We searched 15 films with (100) faces for one with an ionisation energy of 6.21 eV, within 0.10 eV, computing the ionisation energy of each candidate in turn with LDA in Quantum ESPRESSO.

Earlier calculations give the mean nearest-neighbour distance of each candidate, listed below.

```
candidate,crystal structure,film,mean nearest-neighbour distance (Å)
Ga3AsP2(100),I-4m2,5.8 Å,2.343
Li2HfO3(100),C2/m,9.3 Å,1.985
Pb5SeS4(100),I4/mmm,4.2 Å,2.695
TiO2(100),C2/m,11.6 Å,1.829
Sc2SeS2(100),I-4m2,5.7 Å,2.411
Cd2SeS(100),Pmn2_1,4.2 Å,2.453
P3N5(100),Imm2,5.2 Å,1.568
HfO2(100),–,"9 Å, Hf at the surface",2.040
SiO2(100),P4_12_12,7.4 Å,1.612
Sr2MgWO6(100),I4/m,11.0 Å,1.987
Ga2O3(100),C2/m,5.9 Å,1.850
ZrTiO4(100),I-4m2,5.8 Å,1.882
Ga3InO6(100),–,"12 Å, In at the surface",1.863
AlGa3O6(100),–,"12 Å, Al at the surface",1.841
MgZn2O3(100),C2/m,8.9 Å,2.012
```

For films with (100) faces, earlier results show a lower ionisation energy mostly where the mean nearest-neighbour distance is larger, so this trend guides the search.

1. A first calculation for HfO2(100) yields an ionisation energy of 5.34 eV.
2. This is too low, so we turned to a crystal with a smaller mean nearest-neighbour distance: TiO2(100), whose mean nearest-neighbour distance is 1.829 Å, gives 7.83 eV.
3. Joining the last two results by a straight line suggests a mean nearest-neighbour distance of roughly 1.966 Å. The closest remaining candidate is Li2HfO3(100), at 1.985 Å, which yields 6.29 eV.

The result falls within the tolerance, so this is the crystal the search was looking for.